### CdPbSeS (P-6m2): the pressure required for a prescribed lattice parameter c

We sought the pressure at which the lattice parameter c of CdPbSeS (P-6m2) reaches 11.677 Å, within 0.060 Å, using LDA calculations in VASP. Runs can be carried out only at 0, 1.5, 3 and 6 GPa, with no intermediate settings.

The first run, at 1.5 GPa, gives 12.520 Å. With the current value too high, the choice of the next setting follows from the fact that pressure usually shortens the lattice parameters. Accordingly, 3 GPa is calculated next and yields 12.272 Å. The linear estimate based on the last two runs is about 6.6 GPa, and the closest setting that can be used, 6 GPa, gives 11.665 Å. With this result inside the tolerance, the search stops, having taken three runs in total.

A full record of these runs, arranged in the order in which they were performed, is given in the table that follows.

| pressure (GPa) | c (Å) |
|---|---|
| 1.5 | 12.520 |
| 3 | 12.272 |
| 6 | 11.665 |